Adjusting share of Al replaced by Ni to reach a chosen volume per atom in Al (R-3m)

This search varies the share of Al replaced by Ni for Al (R-3m). The target volume per atom is 12.56 Å³, within 0.30 Å³. Each run is a calculation with MEAM in LAMMPS. Runs are possible only at 0, 33.3, 50, 83.3 and 100 %.

Start at 33.3 %. The run gives 13.31 Å³. Above the target. One point gives no direction. Second run at 0 %: 16.54 Å³. Wrong direction. Next run on the other side, at 83.3 %: 11.27 Å³. The last two runs define a straight line. It meets the target near 63 %. The closest setting is 50 %, which gives 12.38 Å³. The result is close enough to the target. No further run is needed.